We look for a crystal among 13 crystals that contain tantalum with a shear modulus of 49 GPa, to within 5 GPa. Each candidate is calculated separately, using PET-MAD-S 1.6 in UPET.

For each candidate, the formation energy is already available from earlier calculations. The values are as follows.

| candidate | formation energy (eV/atom) |
|---|---|
| TaWSi3Ge (Cm) | -0.2421 |
| TaNbSi2 (R-3m) | -0.1733 |
| TaW (CsCl type) | -0.0819 |
| Sc2TaNbN4 (P-6m2) | -1.9068 |
| ZrTa3C2 (C2/m) | -0.6877 |
| TaNb3As3P (P1) | -0.8239 |
| HfTa3Si4 (Pm) | -0.5855 |
| TiTaAl2 (P4/mmm) | -0.3709 |
| TaNbP2 (Cm) | -0.7894 |
| TaMo (CsCl type) | -0.2098 |
| TaN (P-62m) | -1.2987 |
| HfTa2C3 (Cmmm) | -0.8667 |
| TaMoSi2 (R-3m) | 0.1123 |

In earlier results for crystals that contain tantalum, the shear modulus has mostly been lower where the formation energy is higher, so the formation energy serves as a guide for picking candidates.

We start with TaNb3As3P, which gives 91 GPa. Too high, so we choose a higher formation energy. The next candidate is TiTaAl2 (-0.3709 eV/atom), which gives 48 GPa. That settles it after two runs: this crystal is the one we were looking for.